### Crystals of space group P-3m1: screening by mean nearest-neighbour distance

For 8 crystals of space group P-3m1, the mean nearest-neighbour distance is not yet known. The crystal that reaches 2.10 Å, within 0.02 Å, is located by calculating the candidates successively with PBEsol in VASP.

The mean atomic mass is already known for each candidate and is listed below:

```
candidate	mean atomic mass (u)
W3Mo5N8	71
SiGe2	58
ZrTaN2	75
NaLi2F3	16
Al2InNi3	57
ScAlN2	25
Cu2Pt	107
CdPb2SeS2	112
```

Earlier results for crystals of space group P-3m1 show that those with a higher mean atomic mass mostly have a larger mean nearest-neighbour distance. This guides the choice of candidates. For Al2InNi3, the first candidate, the calculation yields 2.46 Å. As the result exceeds the target, the next candidate should have a lower mean atomic mass. NaLi2F3, with 16 u, gives 2.09 Å. Since this result is within the tolerance, the crystal in question is the one looked for.